To identify a crystal with a density of 4.8 g/cm³ (tolerance 0.2 g/cm³) among 16 crystals of two elements, PBE calculations were run in VASP for one candidate at a time.

For all candidates, the mean atomic mass had been determined previously. The values are listed below.

| candidate | structure | mean atomic mass (u) |
|---|---|---|
| Li2Rh | P1 | 38.9 |
| Pr2B | Cmmm | 97.5 |
| Bi2Te5 | P6/mmm | 150.9 |
| FeBr4 | I-43m | 75.1 |
| IrB6 | P6/mmm | 36.7 |
| SiGe3 | I-42d | 61.5 |
| NbTe3 | P6_3/mmc | 118.9 |
| PtAs | Fd-3m | 135.0 |
| ZnCl3 | P6_3/mmc | 42.9 |
| In2Bi | P6_3/mmc | 146.2 |
| YMo6 | P6/mmm | 94.9 |
| Si2Ge | Cmcm | 42.9 |
| CaC | P4/mmm | 26.0 |
| Ge3P4 | P4/mmm | 48.8 |
| Na2Hg | P6_3/mmc | 82.2 |
| Cs4Au | Im-3m | 145.7 |

Candidates were selected using the trend found earlier for crystals of two elements: a higher mean atomic mass mostly came with a higher density. Starting with Ge3P4, we obtained 4.4 g/cm³. The value was below the target. A crystal with a higher mean atomic mass, FeBr4 at 75.1 u, was calculated next and yielded 2.9 g/cm³. The result for FeBr4 moved away from the target, against the rule of thumb, so the mean atomic mass did not determine the outcome by itself. The search continued. Since the value fell short of the target, the next candidate had a higher mean atomic mass. This was Pr2B (97.5 u), which gave 6.4 g/cm³. A linear estimate from the two most recent results put the target near a mean atomic mass of 87.3 u. The closest remaining candidate was Na2Hg, with 82.2 u, which yielded 4.8 g/cm³. This crystal was therefore the one sought, and the search ended.